Tuning IrO2 (rutile) to a wanted mean nearest-neighbour distance by varying the strain along [110] under uniaxial stress

To find the strain along [110] under uniaxial stress that brings the mean nearest-neighbour distance of IrO2 (rutile) to 1.965 Å (within 0.001 Å), I ran a series of PET-OMat-S calculations with UPET. The choice is limited to -3, -2, -1 and 0 %, so any answer has to be one of those.

The run at 0 % is the starting point, and it yields 1.975 Å. At this point the result is too high. The physics helps here: stretching a crystal usually moves its atoms apart. So −2 % is the sensible next step, and it returns 1.964 Å. The result is within the tolerance around the target, which ends the search after two runs.